**Setting the band gap of K3Li3AsP (R3m) through the choice of biaxial strain in the (11-20) plane**

Task: find the biaxial strain in the (11-20) plane at which K3Li3AsP (R3m) has a band gap of 1.036 eV ± 0.005 eV, using PBEsol in GPAW 26.7.0. Calculations are limited to the settings -1.5, -0.75, 0, +0.75 and +1.5 %.

The run at +1.5 % comes first and returns 0.994 eV.

Since the first run, at an extreme setting, came out too low, the search can only move in one direction. +0.75 % is next and yields 1.033 eV.

That meets the target 1.036 eV within the tolerance. Search complete after two runs.